Share of Se replaced by S required for a target volume per atom in Zn2TeSe (P3m1)

At which share of Se replaced by S does the volume per atom of Zn2TeSe (P3m1) come to 24.5 Å³, within 0.1 Å³? Calculations with PBEsol in the unnamed code answer this. Runs are possible at 0, 33.3, 66.7 and 100 % and at no other setting.

A first run at 100 % gives 23.4 Å³. The starting setting sat at the edge of what is available, and the value it produced is too low. That leaves only settings on one side. Running 66.7 % next gives 24.0 Å³.

Drawing a straight line through the last two results gives about 39 % for the target. The closest setting that can be run is 33.3 %. It gives 24.5 Å³. That result is close enough to 24.5 Å³, and the search stops.